Among 9 crystals of two elements, one with a bulk modulus of 181.84 GPa is sought, within 7.00 GPa. The candidates are calculated one by one with MS2 in VASP. For reference, the table gives the volume per atom of all candidates. The numbers are from earlier calculations.

```
candidate    structure  volume per atom (Å³)
MgTe         NiAs type                25.879
TaC          rock salt                11.000
MgTe          wurtzite                33.670
RbI          CsCl type                43.548
CsI          CsCl type                49.078
ScAl         CsCl type                18.833
KI           CsCl type                39.487
SiPb       zinc blende                30.181
InN           wurtzite                15.655
```

Among crystals of two elements, a larger volume per atom usually goes with a lower bulk modulus. The search uses this to pick the next candidate. First, MgTe (wurtzite) is calculated. It gives 38.00 GPa. This lies below the target. Next is InN, whose volume per atom is smaller, at 15.655 Å³. Its result is 142.44 GPa. The value is too low. The next crystal, TaC, has a smaller volume per atom of 11.000 Å³. The result is 348.02 GPa. The search stops with no crystal found. To fit, a crystal would need a volume per atom of at least 11.000 Å³ and at most 15.655 Å³. This follows from the results of three runs and from the rule used to pick candidates. No remaining candidate has such a volume per atom. The nearest value came from InN, which has 142.44 GPa.